### Which biaxial strain in the (001) plane gives ReO3 (ReO3 type) the wanted Fermi velocity

For ReO3 (ReO3 type), we vary the biaxial strain in the (001) plane and calculate the Fermi velocity with PBE in FLEUR until it meets 8.30 ×10⁵ m/s, within 0.04 ×10⁵ m/s. A relaxation with PBEsol precedes these calculations and supplies the crystal structures. For this question, the workflow performs runs at -2.4, -1.2, 0, +1.2 and +2.4 % and at no intermediate setting.

We start at 0 % and obtain 8.75 ×10⁵ m/s.

To find the direction after a result above the target, we run at +1.2 % and obtain 8.54 ×10⁵ m/s.

From a linear estimate on the last two points, the target lies at about +2.6 %. The run at the nearest setting, +2.4 %, gives 8.32 ×10⁵ m/s.

This lies within the tolerance of the target, so the search ends here.